Finding the share of Ce replaced by Hf at which CeO2 (fluorite) reaches a target volume per atom

Calculations at the r2SCAN level in VASP 6.6.1 were used to locate the share of Ce replaced by Hf at which CeO2 (fluorite) attains a volume per atom of 11.717 Å³, to within 0.100 Å³. Runs can be carried out only at 0, 25, 50, 75 and 100 %, with no intermediate settings.

The first run, at 75 %, gives 11.280 Å³. This falls below the target, so a second run at 100 % was needed to see which way to proceed, and it gives 10.628 Å³. From a straight line through the last two points, the target should lie at roughly 58 %. The run at 50 %, the nearest setting available, yields 11.960 Å³. The target of 11.717 Å³ lies between the results for the neighbouring settings 50 % and 75 %, but neither result is within the tolerance. The closer of the two is 50 %, with 11.960 Å³, and a straight line between the two results reaches the target at about 59 %.